The target is a minimum optical phonon frequency of 261.06 cm⁻¹ ± 0.60 cm⁻¹ for WSi2 (I4/mmm). The biaxial strain in the (100) plane is varied and each setting is evaluated with PBE in GPAW. Calculations are available only at the following settings: -2.25, -1.5, -0.75 and 0 %.

An initial run at 0 % gives 253.12 cm⁻¹. An extreme setting was tried first. Its result was too low, which leaves only the settings on one side of it. Of these, -0.75 % is run next and gives 257.23 cm⁻¹. A straight line through the last two runs reaches the target at about -1.45 %. The nearest available setting, -1.5 %, gives 261.04 cm⁻¹. This lies within the tolerance, and the search ends.